To find the biaxial strain in the (0001) plane that brings the maximum atomic spin moment of AlCo (R-3m) to 0.650 μB (within 0.003 μB), a series of PBEsol calculations was run in VASP. Runs are available only at -2, -1, 0, +1 and +2 %.

Run 1 was made at -2 % and gave 0.429 μB.

Too low at the extreme setting means every candidate left lies on one side of it. The next run uses 0 % and returns 0.619 μB.

Right direction, but short of the target. Going on to +1 % gives 0.642 μB.

Continuing in the same direction to +2 % yields 0.656 μB.

Result of the search: no setting found. The target, 0.650 μB, falls between the values for the neighbouring settings +1 % and +2 %, and neither is close enough. +2 % is nearer, at 0.656 μB. Interpolating linearly, the target would be reached at about +1.6 %.